### Screening of crystals that contain copper for a chosen value of the net spin moment per atom

Among 10 crystals that contain copper, I look for a net spin moment per atom of 0.99 μB within 0.03 μB. Each candidate is calculated in turn with PBEsol in SIESTA.

The table gives the volume per atom of every candidate, as obtained in earlier calculations.

```
candidate         volume per atom (Å³)
Cr2CuS4 (P2/m)                  15.707
V2FeCuO7 (C2)                   11.722
MnCuSb (I-4m2)                  18.109
MnCuS2 (R-3m)                   15.742
Co2NiCu (Pmm2)                  10.654
CoCu2SnTe4 (C2)                 27.002
Mn2CuAsSe4 (Cm)                 23.071
TiCu (CsCl type)                14.003
MnIn4Cu (I422)                  19.614
Ta2FeCuO7 (C2)                  12.707
```

In earlier results for crystals that contain copper, candidates with a larger volume per atom mostly showed a smaller net spin moment per atom. I choose the next candidate accordingly.

TiCu is calculated first and gives 0.41 μB. With the result below the target, I move to Co2NiCu, whose volume per atom of 10.654 Å³ is smaller. The calculation gives 0.97 μB. The value agrees with 0.99 μB within the tolerance, so this crystal is the answer to the search.